Crystals of space group Cmcm that contain carbon: screening by formation energy

The aim is to find which of 10 crystals of space group Cmcm that contain carbon has a formation energy of -0.6370 eV/atom, within 0.0200 eV/atom. The formation energy is calculated for one candidate at a time with PBEsol in the unnamed plane-wave code.

The table below lists the volume per atom of each candidate as obtained in earlier calculations.

| candidate | volume per atom (Å³) |
|---|---|
| ThFe2SiC | 13.679 |
| TiV2C | 11.201 |
| ZrV2C | 12.496 |
| NiC | 7.962 |
| VC | 8.168 |
| Hf3AlC | 16.974 |
| NbC | 11.998 |
| YMn2GeC | 13.734 |
| NbV2C | 11.591 |
| Ta2WC3 | 10.695 |

Earlier results for crystals of space group Cmcm that contain carbon show that a larger volume per atom mostly goes with a lower formation energy. This tendency guided the choice of candidates. For the first candidate, NbC, the formation energy comes out as -0.2556 eV/atom. Since the result is too high, ThFe2SiC is chosen next for its larger volume per atom of 13.679 Å³. Its calculated value is -0.5820 eV/atom. A linear estimate based on the two most recent results suggests a volume per atom near 13.962 Å³. Calculated next is YMn2GeC, the nearest remaining at 13.734 Å³, giving -0.4763 eV/atom. The calculation for YMn2GeC moved the result away from the target, in contradiction to the rule of thumb. The volume per atom alone does not decide the outcome, and further candidates are calculated. To lower the result, a candidate with a larger volume per atom is selected: Hf3AlC (16.974 Å³), giving -0.6315 eV/atom. This crystal is therefore the one sought.